Matching a target elastic constant C44 among crystals that contain vanadium

The question is which of the 14 crystals that contain vanadium reaches an elastic constant C44 of 180 GPa within 5 GPa. Each candidate gets its own calculation with PET-OMat-S in UPET. Earlier calculations provide the formation energy of every candidate. The table shows them.

```
candidate	formation energy (eV/atom)
TiV3W8 (P-4m2)	0.34
HfTaVC2 (R3m)	-0.59
VFeGe (P-62m)	-0.22
Nb3V3Mn2 (R3m)	-0.05
VRuN2 (P4/mmm)	-0.12
V3Mn3Pb2 (P-6m2)	0.26
VCo2 (CdI2 type)	0.06
V2CoNiSi2 (R3m)	-0.47
TiVCrN3 (P-3m1)	-1.09
ZrVN2 (P4/mmm)	-1.32
V3CdN (Pm-3m)	-0.40
Mg4VN4 (P-43m)	-0.39
TiVMo2N4 (P-6m2)	-0.97
TiVWC2 (R3m)	-0.49
```

Earlier results on crystals that contain vanadium give a trend. Where the formation energy is higher, the elastic constant C44 is mostly lower. The choice of candidate follows it.

1. The search starts with VFeGe. The result is 110 GPa.
2. Since this falls short of the target, the search moves to a lower formation energy. TiVMo2N4 has -0.97 eV/atom and gives 182 GPa.

Its value meets the target of 180 GPa. This is the crystal that was looked for.